Calculations in VASP with PBE+D3(BJ) are used here. They should find the biaxial strain in the (0001) plane at which BiSbTe2S (R3m) reaches a volume per atom of 29.92 Å³, within 0.05 Å³. The choice of settings is fixed. Calculations can be done at -2, -1, 0, +1 and +2 %, and at no other values.

The first run, at 0 %, gives 29.41 Å³. We know that stretching a crystal usually gives it more volume. The current value is too low. This points to +2 % as the next setting. The result is 29.90 Å³. Close enough. The target of 29.92 Å³ is reached, and the search ends after two runs.